At which thickness of a film with (100) faces does the electron affinity of SnO2 (P4_2/mnm) reach 6.235 eV, within 0.020 eV? Calculations with revPBE in GPAW 26.7.0 answer this. The crystal structures used here were relaxed beforehand with PBEsol. Results can be obtained at 4.8, 7.2, 9.5 and 11.9 Å only.

The search starts at 4.8 Å. The result is 5.977 eV.

The first run used an end setting. Its result is too low. So the remaining candidates all lie on one side. The run at 7.2 Å comes next. It yields 6.113 eV.

The result is still short of the target, though it moved the right way. The next run, at 11.9 Å, gives 6.332 eV.

The results at 7.2 Å and 11.9 Å lie on either side of the target. The run at 9.5 Å lies between them and gives 6.238 eV.

This meets the target of 6.235 eV. The search took four runs.